Goal: among 9 crystals of space group R-3 that contain oxygen, a crystal with a band gap of 6.4 eV (within 0.1 eV). Each candidate was run singly with HSE06@PBE in GPAW 26.7.0. The crystal structures had been relaxed with PBE before these calculations. The mean atomic mass of each candidate was already known:

```
candidate   mean atomic mass (u)
ZnHgC2O6                   38.60
Ba2ZnB6O12                 28.42
MoPbH2O6                   40.12
MgZrB2O6                   23.31
ZnGeO3                     37.20
Na2PtO6                    37.45
HfMoH2O6                   37.24
ZnSnO3                     46.42
ZnSiO3                     28.29
```

Among crystals of space group R-3 that contain oxygen, a higher mean atomic mass had mostly gone with a smaller band gap in earlier results. The search was steered by this.

Run 1 was on Na2PtO6. The band gap came to 2.8 eV. Since the value was too low, the next candidate needed a lower mean atomic mass. ZnSiO3, at 28.29 u, was run and gave 5.5 eV. A linear estimate gave a mean atomic mass of about 25.24 u for the target. Among the remaining crystals, MgZrB2O6 (23.31 u) came nearest. It gave 6.4 eV. The value fell within the tolerance, so the search ended with this crystal.